The task is to pick, from 13 crystals that contain copper, a crystal whose effective electron mass is 0.18 mₑ, give or take 0.02 mₑ. Each candidate is calculated in turn with PBEsol, using SIESTA 5.4.2.

Here are the candidates together with their band gaps, taken from earlier calculations.

```
candidate,structure,band gap (eV)
Al3CuP2Se2,P-4m2,0.869
NbCu3Te2S2,Cmm2,0.981
CuCSN,P6_3mc,1.887
Cu4IBr3,P-43m,1.003
ScGaCu2O4,P-3m1,1.022
CuAgCl2,P-4m2,0.562
Mg2GaCuSe4,I-42m,0.983
CsZrCuN2,P-4m2,0.548
Cs2InCuCl6,P-3m1,1.101
NaCu3S2,C2/m,0.357
Cs2AlCuCl6,P-3m1,2.431
ScAlCu2O4,C2/m,2.036
Tl3Cu5O4,Cm,0.361
```

Earlier calculations on crystals that contain copper show a trend that guides our choice: crystals of this kind with a larger band gap mostly have a larger effective electron mass. We start with ScAlCu2O4, whose effective electron mass comes out as 0.62 mₑ. To bring the value down, a crystal with a smaller band gap is needed. NbCu3Te2S2, with a band gap of 0.981 eV, gives 0.97 mₑ. With NbCu3Te2S2, the value went the wrong way, even though the rule of thumb suggested otherwise. This shows that the band gap alone does not decide the result. The search goes on. Since the value exceeds the target, the next candidate should have a smaller band gap. The calculation for NaCu3S2, whose band gap is 0.357 eV, gives 0.19 mₑ. This lies close enough to 0.18 mₑ, so the search ends with this crystal after three runs.